Take 9 crystals of space group Amm2. We look for a band gap of 4.1 eV, with a tolerance of 0.1 eV. We calculate one crystal after another with r2SCAN in VASP 6.6.1. Earlier calculations already give the formation energy for each candidate. The table shows them.

| candidate | formation energy (eV/atom) |
|---|---|
| NbSn2BiO6 | −1.788 |
| Zn2CdHg5Se4S4 | −0.439 |
| Hf4ZnCdO10 | −3.244 |
| Al10GaInAs12 | −0.591 |
| La3Ga2InPt3 | −1.116 |
| K2PtI3Br | −1.233 |
| Nb2Mo2Si5Ge3 | −0.308 |
| Hf3Nb3B4 | −0.616 |
| TaNb4C5 | −0.268 |

Among crystals of space group Amm2, earlier results link the two properties. A higher formation energy mostly comes with a smaller band gap. That guides the next choice. First up is TaNb4C5, which gives 0.0 eV. We fell short. So we pick NbSn2BiO6, which has a lower formation energy of −1.788 eV/atom. The result is 2.7 eV. The value is below the target. Next comes a crystal with a lower formation energy: Hf4ZnCdO10, at −3.244 eV/atom. Its result is 4.1 eV. This is close enough to 4.1 eV. So this crystal is the one we wanted.